The aim is to find, among 12 crystals that contain arsenic, one with a volume per atom of 24.5 Å³, within a tolerance of 0.6 Å³. The calculations use r2SCAN in VASP and are done one candidate at a time. The following table lists the known mean atomic mass of each candidate.

| candidate | structure | mean atomic mass (u) |
|---|---|---|
| Al8As5P3 | P2 | 42.7 |
| Ga3AsP2 | P-3m1 | 57.7 |
| Ga3In4Sb4As3 | Cm | 98.6 |
| Ga7Sb2As5 | R3m | 79.0 |
| Al4As3P | P-43m | 45.5 |
| Li7VAs4 | C2/c | 33.3 |
| Sc2AlGaAs4 | Amm2 | 60.8 |
| B3SbAs2 | P3m1 | 50.7 |
| Al8Sb3As2P3 | Pm | 51.5 |
| TaNbAsN | Cm | 90.7 |
| Ga3In3AsP5 | P3m1 | 65.3 |
| Ga3In2Sb4As | Cm | 100.1 |

We rely on a trend seen in earlier results for crystals that contain arsenic. Those with a higher mean atomic mass mostly have a larger volume per atom.

First we calculate Ga3In3AsP5, which gives 23.4 Å³. Too low. Moving to a higher mean atomic mass, the search takes Ga7Sb2As5, at 79.0 u, which returns 24.5 Å³. This crystal meets the target of 24.5 Å³, and the search stops after two runs.